Screening crystals of two elements for a target density

Using VASP with BLYP+D3, I determine which of 11 crystals of two elements has a density of 6.09 g/cm³, to within 0.20 g/cm³, by calculating one candidate after another. I use the known mean atomic mass of each candidate, given in this table:

| candidate | mean atomic mass (u) |
|---|---|
| HfO2 (rutile) | 70.16 |
| BeTe (zinc blende) | 68.31 |
| BaS (rock salt) | 84.70 |
| TiO2 (I4_1/amd) | 26.62 |
| SnO2 (rutile) | 50.24 |
| ScF3 (ReO3 type) | 25.49 |
| CaNi2 (cubic Laves) | 52.49 |
| Re2C (P6_3/mmc) | 128.14 |
| VS2 (CdI2 type) | 38.35 |
| GaP (wurtzite) | 50.35 |
| InAs (zinc blende) | 94.87 |

For crystals of two elements, earlier results show the mean atomic mass and the density mostly rising together: a higher mean atomic mass, a higher density. I choose the candidates with this in mind.

1. I begin with Re2C and obtain a density of 17.99 g/cm³.
2. The last value is too high. I continue with VS2, whose mean atomic mass of 38.35 u is lower, and get 3.50 g/cm³.
3. I estimate with a straight line through the last two results that the target lies at a mean atomic mass of about 54.40 u. The nearest remaining candidate, CaNi2 (52.49 u), gives 5.98 g/cm³.

With this crystal the target is met, and I end the search after three runs.